The aim of this series of runs is to find the biaxial strain in the (0001) plane at which the volume per atom of TiCuO2 (R-3m) reaches 11.186 Å³, within 0.030 Å³. Each run is a PBEsol calculation in VASP. Calculations in this data set can be run only at 0, +1.5, +3 and +4.5 %, and no intermediate settings are available.

The first run, at +4.5 %, gives 11.627 Å³. The result up to here was too high. Given that stretching a crystal usually gives it more volume, the appropriate next setting was +3 %, and it gave 11.416 Å³. A straight line through the last two runs reaches the target at about +1.4 %. The nearest available setting is +1.5 %, and the run there gives 11.190 Å³. This is within the tolerance of the target, so the search ended here after three runs.

The runs described above are summarised in the table that follows, listed in the order in which they were run.

| strain (%) | volume per atom (Å³) |
|---|---|
| 4.5 | 11.627 |
| 3 | 11.416 |
| 1.5 | 11.190 |